## Selecting a crystal by ionisation energy from films that contain antimony

Among 10 films that contain antimony, one with an ionisation energy of 4.648 eV, within 0.020 eV, was sought by calculating candidates in sequence with GPAW 26.7.0 with local orbitals and PBEsol.

The band gap of each candidate is known from earlier calculations and is listed in the following table.

| candidate | crystal structure | film | band gap (eV) |
|---|---|---|---|
| Bi2Sb2Te5Se(010) | Cm | 4.3 Å | 1.2 |
| Al2B3SbN6(11-20) | – | 8 Å, Sb at the surface | 2.5 |
| AlGa3Sb4(11-20) | P3m1 | 8.6 Å | 1.0 |
| Ga3SbAs2(010) | Imm2 | 12.4 Å | 0.6 |
| In2SbAs(11-20) | R3m | 8.9 Å | 0.8 |
| AlGaSbAs(11-20) | R3m | 8.4 Å | 0.8 |
| GaSb(110) | zinc blende | 4.3 Å | 1.0 |
| AlBSbAs(11-20) | R3m | 3.8 Å | 1.3 |
| AlInSbAs(11-20) | P3m1 | 10.8 Å | 0.9 |
| Al3Sb2P(100) | Imm2 | 4.2 Å | 1.6 |

Earlier results for films that contain antimony show that those with a larger band gap mostly have a higher ionisation energy, and I used this to guide the choice.

A first calculation for Ga3SbAs2(010) gave 4.509 eV.

To bring the value up, I chose AlInSbAs(11-20), whose band gap is larger at 0.9 eV. Its result was 4.888 eV.

To bring the value down, I chose In2SbAs(11-20), whose band gap is smaller at 0.8 eV. Its result was 4.643 eV.

Its value matches the target of 4.648 eV within the tolerance, so this is the crystal I was looking for.